## Matching a target change in volume per atom within magnesium-doped crystals

Which of 10 magnesium-doped crystals comes to a change in volume per atom of -2.07 %, give or take 0.20 %? To find out, r2SCAN+D3(BJ) calculations in the unnamed code are run for one candidate at a time.

Earlier calculations have already provided the distance to the site's neighbours of every candidate, summarised in the table that follows.

| candidate | crystal structure | defect | mean distance to neighbours (Å) |
|---|---|---|---|
| Bi2Te2S | R-3m | Mg-doped, cell of 35 atoms | 2.84 |
| AlInO3 | P6_3/mmc | Mg-doped, cell of 30 atoms | 2.03 |
| InSe | R3m | Mg-doped, cell of 28 atoms | 2.74 |
| Na2O | antifluorite | Mg-doped, cell of 48 atoms | 2.07 |
| TiSe2 | CdI2 type | Mg-doped, cell of 27 atoms | 2.65 |
| ZnSnP2 | I-42d | Mg-doped, cell of 40 atoms | 2.50 |
| SiC | P6_3mc | Mg-doped, cell of 48 atoms | 2.09 |
| TiNbB2 | Amm2 | Mg-doped, cell of 28 atoms | 2.46 |
| WS2 | P6_3/mmc | Mg-doped, cell of 24 atoms | 2.48 |
| ZrO2 | P2_1/c | Mg-doped, cell of 24 atoms | 2.17 |

For magnesium-doped crystals, earlier calculations indicate that where the distance to the site's neighbours is larger, the change in volume per atom is mostly smaller. This trend steers the search.

The calculation for Mg-doped ZnSnP2, the first candidate, yields a change in volume per atom of -0.46 %.

As the result is too high, the search moves to a larger distance to the site's neighbours and takes Mg-doped Bi2Te2S (2.84 Å), which comes out at -2.20 %.

With this the result falls inside the tolerance, which identifies the crystal that was looked for.